What shear strain between [11-20] and [1-100] gives SnS2 (CdI2 type) a phonon-limited electron mobility at 300 K of 68.2 cm²/(V s), within 1.0 cm²/(V s)? r2SCAN+D3(BJ) calculations in VASP 6.6.1 provide the answer. Mobilities combine HSE06 bands (VASP) with GGA electron–phonon couplings (Quantum ESPRESSO). Calculations are available only at 0, +1.5, +3 and +4.5 %.

At 0 %, the first run gives 54.6 cm²/(V s). Too low at the end of the range: the first run leaves only one side to search. Running +3 % next gives 74.2 cm²/(V s). Through the last two results, a straight line meets the target at about +2.1 %, so the next run is at +1.5 %. It gives 68.4 cm²/(V s). This is within the tolerance, so the search ends after three runs.